Finding a suitable Fermi velocity among crystals of space group P6/mmm that contain aluminium

We have 8 crystals of space group P6/mmm that contain aluminium and want one with a Fermi velocity of 2.5 ×10⁵ m/s, within 0.1 ×10⁵ m/s. The Fermi velocity is calculated for one candidate at a time, with PBEsol using VASP.

We begin with what is already known. Earlier calculations provide the mean nearest-neighbour distance for every candidate, and these values are collected here.

```
candidate	mean nearest-neighbour distance (Å)
ZrAl2	2.69
SrAl2	2.91
ThAl2	2.78
CrAl2	2.50
TaAl2	2.64
ScAl2	2.72
VAl2	2.55
HfAl2	2.69
```

In earlier results for crystals of space group P6/mmm that contain aluminium, the mean nearest-neighbour distance and the Fermi velocity have mostly risen together, so that a larger mean nearest-neighbour distance usually means a higher Fermi velocity. We follow this pattern when choosing the next candidate.

We begin with ThAl2. Its Fermi velocity comes out as 4.4 ×10⁵ m/s. This is too high, so a crystal with a smaller mean nearest-neighbour distance comes next: ZrAl2, with 2.69 Å. It gives 6.2 ×10⁵ m/s. The result for ZrAl2 moved away from the target, against the rule of thumb. So the mean nearest-neighbour distance is not all that counts. The search continues. Since the result is too high, CrAl2 follows, its mean nearest-neighbour distance being smaller at 2.50 Å. It gives 2.5 ×10⁵ m/s. This matches the target within the tolerance, so this crystal is the one we were looking for.